### Finding the strain along [001] under uniaxial stress that gives LuSc2N3 (Immm) a chosen maximum zone-centre phonon frequency without LO shift

For LuSc2N3 (Immm), we look for the strain along [001] under uniaxial stress that gives a maximum zone-centre phonon frequency without LO shift of 546.83 cm⁻¹, to within 1.00 cm⁻¹. Each run is an r2SCAN calculation in VASP 6.6.1. Only the settings 0, +0.8, +1.6 and +2.4 % are open to calculation, and no values in between can be tried.

We begin at +0.8 % and obtain 560.15 cm⁻¹. The value is too high, but from one run we cannot tell the direction. So we try +1.6 %, which gives 553.18 cm⁻¹. The last two points, joined by a straight line, reach the target at about +2.33 %. At +2.4 %, the nearest setting, the result is 546.62 cm⁻¹. That is close enough to the target of 546.83 cm⁻¹, so we stop.